### The share of Ge replaced by Sn at which SiGe (zinc blende) reaches a target maximum zone-centre vibration frequency

The maximum zone-centre vibration frequency of SiGe (zinc blende) is to be brought to 388.48 cm⁻¹, within 3.00 cm⁻¹, by adjusting the share of Ge replaced by Sn. Each setting is calculated with r2SCAN using the unnamed code. Calculations are available only at the following settings: 0, 25, 50, 75 and 100 %.

At 0 %, the first run yields 414.65 cm⁻¹.

The search proceeds to 50 % and obtains 386.94 cm⁻¹. This follows from the first run, made at the edge of the range, having returned too high a value, which left only one side to explore. That is close enough to 388.48 cm⁻¹, and no further runs are made. In total two runs were needed.